Target minimum direct gap of SiGe3 (P-4m2) and the corresponding biaxial strain in the (001) plane

This memo sets out a search for the biaxial strain in the (001) plane giving SiGe3 (P-4m2) a minimum direct gap of 1.918 eV within 0.020 eV, using PBE0 calculations in PySCF 2.15.1. Before these calculations, all structures had been relaxed using r2SCAN. Calculations can only be run at the following settings: -3, -1.5, 0, +1.5 and +3 %.

We began at 0 %, which gives 1.824 eV. This is too low, and a single run does not show which way to go, so a second run was made at −1.5 %. It gives 1.886 eV. The last step went the right way but not far enough, so the next run was at −3 %. It gives 1.927 eV. This meets the target of 1.918 eV within tolerance. The search is complete after three runs.